Calculations with PBEsol, run in VASP, are used to find the share of S replaced by Te that brings the mean nearest-neighbour distance of PtS (P4_2/mmc) to 2.3116 Å, allowing 0.0100 Å either way. Only certain settings are open to the calculations here, namely 0, 25, 50, 75 and 100 %.

Starting at 50 %, we obtain 2.4223 Å.

The result lies above the target. To learn which way to move, we need a second point, so the next run is at 100 %. It comes out at 2.5922 Å.

On a straight line through the last two points, the target falls at about 17 %. The closest setting we can use is 25 %, and it yields 2.3533 Å.

Since the last step helped but did not reach the target, the following run is further along, at 0 %, with a result of 2.3061 Å.

Close enough to the target of 2.3116 Å, that result ends the search.